Calculations with PET-OMAD-S in UPET 0.3.1 locate the shear strain between [0001] and [11-20] at which the mean nearest-neighbour distance of K5Br2Cl3 (R-3m) comes to 3.116 Å, accepting a deviation of 0.002 Å. We compute this quantity only at 0, +1.2, +2.4 and +3.6 %.

The search begins at 0 %, which yields 3.162 Å.

Because the first run sits at an extreme setting and its value exceeds the target, every remaining candidate lies on one side. The next run uses +1.2 % and yields 3.147 Å.

Drawing a straight line through the two latest results places the target at about +3.7 %. At the nearest setting, +3.6 %, we find 3.115 Å.

With this value inside the tolerance around the target of 3.116 Å, the search concludes.

The table below lists all runs described above in the order in which we performed them.

<table>
<tr><th>strain (%)</th><th>mean nearest-neighbour distance (Å)</th></tr>
<tr><td>0</td><td>3.162</td></tr>
<tr><td>1.2</td><td>3.147</td></tr>
<tr><td>3.6</td><td>3.115</td></tr>
</table>